Our aim was to identify, among 15 crystals that contain sulfur, a crystal with a Debye temperature of 167.5 K to within 10.0 K. Each candidate's Debye temperature was calculated in turn with PET-OMat-S+D3(BJ) in UPET. The mean nearest-neighbour distance of each candidate is known from earlier calculations and is listed in the table below.

```
candidate	structure	mean nearest-neighbour distance (Å)
InPS4	I-4	2.13
MgCd4TeS4	I-4m2	2.55
CdHg2S3	Cmc2_1	2.55
Cd4Te3S	Pmm2	2.69
LiAl5S8	F-43m	2.30
ZrSO	P2_13	2.25
AlIn3S6	R3	2.46
ZnAgPS4	I-4	2.16
YAgTeS	Pmm2	2.66
Hg2SeS	Cc	2.59
Mg2Hg2SeS3	Fmm2	2.48
Zn4Te2SeS	P-42m	2.45
Zn2BeSe2S	Imm2	2.29
CdS	zinc blende	2.54
SrAlInS4	Ama2	2.40
```

Since earlier work on crystals that contain sulfur found that a larger mean nearest-neighbour distance usually accompanies a lower Debye temperature, the candidates were chosen with this in mind.

1. The search opened with LiAl5S8, which gave 514.0 K.
2. This is too high, so we turned next to a crystal with a larger mean nearest-neighbour distance, namely YAgTeS, whose mean nearest-neighbour distance is 2.66 Å. It gave 238.5 K.
3. With the value above the target, we moved to Cd4Te3S, whose mean nearest-neighbour distance of 2.69 Å is larger, and found 161.7 K.

The calculation for Cd4Te3S gave 161.7 K, which satisfies the target of 167.5 K. In total the search took three runs.